## Ga3AlAs4 (I-42m): finding the biaxial strain in the (100) plane that gives the wanted mean nearest-neighbour distance

Goal: a mean nearest-neighbour distance of 2.464 Å for Ga3AlAs4 (I-42m), within 0.001 Å, by adjusting the biaxial strain in the (100) plane. Calculations: r2SCAN, VASP. Runs are possible at 0, +0.5, +1 and +1.5 % and at no other settings.

First run: 0 %, result 2.454 Å. The result so far is too low. Since stretching a crystal usually moves its atoms apart, I moved to +1 %, which gives 2.463 Å. This meets the target of 2.464 Å within the tolerance, and I stopped after two runs.